Finding the pressure that gives HfMoCN (P-6) a desired mean nearest-neighbour distance

Here the question is at which pressure the mean nearest-neighbour distance of HfMoCN (P-6) comes to 2.0952 Å (within 0.0010 Å). Calculations with PW91 in SIESTA 5.4.2 provide the answer. Runs are available at 0, 4, 8 and 12 GPa and at no other settings.

A first run at 0 GPa returns 2.1111 Å. The value so far is too high. Since pressure usually brings the atoms closer together, the next run moved to 8 GPa, which gave 2.0946 Å. This is close enough to 2.0952 Å to satisfy the tolerance, and the search stops at this point.